At which strain along [100] under uniaxial stress does the uniaxial stress of CoNi2PtSi4 (Pm) reach -2.19 GPa, within 0.40 GPa? This section answers the question with r2SCAN calculations in VASP 6.6.1. Calculations are available only at -2, -1, +1 and +2 %.

At +2 %, the starting point, the value is 3.18 GPa. So far the value is too high. It is known that more stretching needs more tensile stress. The next run accordingly used -1 % and obtained -2.45 GPa. The value falls within the tolerance, which ends the search after two runs.